This search seeks the isotropic strain for which the pressure of WS2 (P6_3/mmc) equals 7.0 GPa within 0.4 GPa. All runs are PBE+D3(BJ) calculations in the unnamed plane-wave code. Only the settings -3, -2.4, -1.8, -1.2 and −0.6 % are available for calculation.

Starting at −3 %, the result is 8.9 GPa. The search has so far given a value that is too high. We used the fact that compressing the lattice raises the pressure to choose the next setting. That setting is −1.8 %. The result is 4.9 GPa. A straight line through the last two runs reaches the target at about −2.43 %. The nearest available setting is −2.4 %, which gives 6.8 GPa. The deviation from 7.0 GPa is within the tolerance. In total, the search took three runs.